The search covers 13 crystals of space group C222 and stops at one whose mean nearest-neighbour distance is 2.506 Å, within 0.030 Å. Calculations use MACE-MPA-0 in MACE, one candidate per run. The known mean atomic mass of the candidates is as follows.

| candidate | mean atomic mass (u) |
|---|---|
| CuPdSn8 | 111.96 |
| HfTiV2O8 | 38.02 |
| Ta4Al11Rh | 70.22 |
| Zr2TiNbO8 | 37.60 |
| Ta4Al11Pt | 75.98 |
| Al8Cu3Ir | 49.89 |
| Ga3AsP2 | 57.67 |
| AgAuSn8 | 125.45 |
| Zr2HfTiO8 | 44.73 |
| W2MoSi6 | 70.24 |
| TiTa2Si6 | 64.25 |
| Ti2Si3Ge | 42.10 |
| Cd2HgTe3 | 134.70 |

The choice of candidate follows a trend from earlier results for crystals of space group C222: where the mean atomic mass is higher, the mean nearest-neighbour distance is mostly larger as well. First calculated is HfTiV2O8. Its mean nearest-neighbour distance comes out as 1.947 Å. The result is too low, so the next candidate has a higher mean atomic mass: CuPdSn8, with 111.96 u. It gives 2.805 Å. The last two results define a straight line that meets the target at a mean atomic mass of about 86.19 u. The nearest remaining candidate, Ta4Al11Pt at 75.98 u, yields 2.662 Å. With the value too high, Ga3AsP2 follows, with a lower mean atomic mass of 57.67 u. It yields 2.402 Å. Drawing a straight line through the last two results places the target near a mean atomic mass of 64.99 u. Next is TiTa2Si6 (64.25 u), which gives 2.564 Å. Result of the search: no match. Over five runs, the computed values together with the search rule have placed the expected mean atomic mass between 57.67 u and 64.25 u, and no untried candidate is in that range. The closest value obtained is 2.564 Å for TiTa2Si6.